Our question: at what biaxial strain in the (001) plane does the mean nearest-neighbour distance of NiPtSi2 (Pmc2_1) reach 2.3136 Å, within 0.0010 Å? We answer it with PET-OMat-S calculations in UPET 0.3.1. Keep in mind that we cannot pick any setting we like. Runs exist for -2.25, -1.5, -0.75 and 0 % and nothing else.

First try: -0.75 %. This gives 2.3271 Å.

Physics tells us that stretching a crystal usually moves its atoms apart. The value is too high, so we step to -2.25 %. The result is 2.3142 Å. That is within the tolerance, so the search ends.